The question is which of 14 films with (110) faces has an ionisation energy of 4.79 eV, within 0.10 eV. It is answered by calculating the ionisation energy of the candidates one by one, with LDA in VASP 6.6.1. The table below gives the band gap for each candidate, as obtained in earlier calculations.

| candidate | crystal structure | film | band gap (eV) |
|---|---|---|---|
| CdF2(110) | fluorite | 11.2 Å | 2.88 |
| BaS(110) | rock salt | 8.9 Å | 1.93 |
| LiSi2N3(110) | Cmc2_1 | 13.7 Å | 3.61 |
| BN(110) | zinc blende | 12.8 Å | 2.40 |
| AlN(110) | zinc blende | 9.2 Å | 2.69 |
| BP(110) | zinc blende | 6.4 Å | 0.47 |
| Ge(110) | Ia-3 | 7.3 Å, H-capped | 0.59 |
| ZrHfO4(110) | I4_1/a | 3.5 Å | 3.59 |
| Sc3AlInN5(110) | I4mm | 6.6 Å | 1.07 |
| Ga2SbAs(110) | – | 9 Å, As at the surface | 0.56 |
| Na2S(110) | antifluorite | 11.3 Å | 2.17 |
| MgZnO2(110) | P4/mmm | 12.6 Å | 1.42 |
| HfSiO4(110) | I4_1/amd | 9.2 Å | 4.47 |
| Si2N2O(110) | Cmc2_1 | 14.0 Å | 3.70 |

Earlier results for films with (110) faces show that those with a larger band gap mostly have a higher ionisation energy. This is used to guide the choice of the next candidate.

1. The search is started with AlN(110). Its ionisation energy comes out as 5.91 eV.
2. The value is too high. The next candidate is therefore MgZnO2(110), whose band gap of 1.42 eV is smaller, and 4.75 eV is found for it.

The target, 4.79 eV, is met within the tolerance, so the search ends with this crystal after two runs.